This section determines the biaxial strain in the (0001) plane for which HfWN2 (P-6m2) has a density of states near the Fermi level of 0.252 states/eV per atom, with a tolerance of 0.009 states/eV per atom. The calculations were done with GPAW at the PBE level. Runs are limited to -2.4, -1.2, 0, +1.2 and +2.4 %.

The search starts at +1.2 %, with a result of 0.316 states/eV per atom. The result exceeds the target. A second run at -1.2 %, needed to establish the direction, yields 0.200 states/eV per atom.

A straight line through the last two runs reaches the target at about -0.1 %. The nearest available setting is 0 %, which gives 0.251 states/eV per atom. This is within the tolerance, and the search ends.